At what biaxial strain in the (100) plane does HfO2 (Pnma) reach a density of 12.096 g/cm³, within 0.020 g/cm³? I worked it out with PET-MAD-S 1.6 calculations in UPET 0.3.1. The only settings I can do runs at are -2.25, -1.5, -0.75 and 0 %.

First I tried 0 %. That gives 11.750 g/cm³.
The result so far is too low, and stretching a crystal usually lowers its density. That points to -1.5 %, and the run there gave 11.973 g/cm³.
Fitting a straight line to the last two points puts the target near -2.33 %, so I ran the closest available setting, -2.25 %, and got 12.087 g/cm³.
This is close enough to 12.096 g/cm³, so no further runs were needed.